Task: find the biaxial strain in the (0001) plane that brings the band gap of BN (wurtzite) to 6.714 eV (tolerance 0.008 eV). Method: HSE06@PBE, program: GPAW. Before these calculations, the structures were relaxed with PBE. Admissible settings: -0.75, 0, +0.75 and +1.5 %. No intermediate values can be computed.

First run: 0 %, result 6.621 eV.

The value is too low, and the direction is not yet known. A second run at +1.5 % gives 6.716 eV. The deviation from the target 6.714 eV is within the tolerance. The search ends here.